# Screening crystals that contain arsenic for a given band gap

Using PBEsol in CP2K, I calculate the band gap of one candidate at a time, looking among 13 crystals that contain arsenic for a value of 0.713 eV within 0.050 eV. Structures had been relaxed with PBE prior to these runs.

The table shows the mean atomic mass, which is known for all candidates.

| candidate | mean atomic mass (u) |
|---|---|
| K2NaAlAs2 (Ibam) | 46.3 |
| AlGa2As3 (P3m1) | 65.2 |
| K4Na2Al2As3P (Cm) | 42.7 |
| NaMgAs (P4/nmm) | 40.7 |
| Cd2Pt10AsP (I4/mmm) | 163.0 |
| Ga2AsP (P2_13) | 61.3 |
| CdPt5As (P4/mmm) | 166.1 |
| B4SbAs3 (P-43m) | 48.7 |
| Al3Ga2As3P2 (Imm2) | 50.7 |
| Al5GaAs5P (Pm) | 50.9 |
| In3Sb3As2P4 (Cm) | 82.0 |
| Ta2AsP (P-6m2) | 116.9 |
| GaAlAs2 (Pmc2_1) | 61.6 |

Guide for the choice: in earlier results for crystals that contain arsenic, crystals with a higher mean atomic mass have mostly had a smaller band gap.

My first run is for Al3Ga2As3P2. The band gap is 1.276 eV.

Above the target, so the next candidate should have a higher mean atomic mass. Ta2AsP, at 116.9 u, gives 0.000 eV.

Fitting a straight line to the last two results gives a mean atomic mass of about 79.9 u. The nearest candidate left is In3Sb3As2P4, at 82.0 u, which gives 0.000 eV.

Too low. I pick Al5GaAs5P, with a lower mean atomic mass of 50.9 u, and get 1.174 eV.

The linear estimate from the last two runs is a mean atomic mass near 63.1 u. The closest remaining candidate is GaAlAs2, at 61.6 u. It gives 0.704 eV.

This crystal meets the target, which ends the search after five runs.